Goal: find which of 11 crystals of space group R-3 comes to a band gap of 1.304 eV, within 0.200 eV. I ran PBEsol in FLEUR MaX-R8.1, one candidate after another.

This table gives the mean atomic mass of each candidate, known before the search.

| candidate | mean atomic mass (u) |
|---|---|
| La2ZnNiO6 | 50 |
| MgSiO3 | 20 |
| Sr2ScBiO6 | 53 |
| ZrAg2WO6 | 59 |
| NaPF6 | 21 |
| WMo6 | 109 |
| MgSnO3 | 38 |
| Li8PbO6 | 24 |
| MgTiBi2O6 | 59 |
| GaInO3 | 47 |
| MgGeO3 | 29 |

The choice follows a trend seen earlier among crystals of space group R-3, where a higher mean atomic mass mostly goes with a smaller band gap. For MgSiO3, the first one I calculated, the band gap is 6.020 eV. Too high. I moved to ZrAg2WO6, whose mean atomic mass is higher at 59 u, and got 1.346 eV. That matches the target of 1.304 eV within the tolerance, so this crystal is the one, found after two runs.